### Setting the minimum direct gap of Ba3SrNb2O9 (P-3m1) by strain along [0001] under uniaxial stress

We want the strain along [0001] under uniaxial stress at which Ba3SrNb2O9 (P-3m1) has a minimum direct gap of 5.685 eV, give or take 0.005 eV. I used GLLB-SC in GPAW to find it. I took structures that had already been relaxed with PBEsol. The settings available to me are -2, -1, 0, +1 and +2 %, and nothing in between.

Starting at 0 %, I got 5.658 eV.
The value is below the target. With a single run the direction is unclear, so I tried -1 %. That gives 5.629 eV.
The linear estimate from the last two runs is about +0.9 %. I used +1 %, the closest setting, and got 5.683 eV.
That result meets the target within the tolerance. No further runs are needed.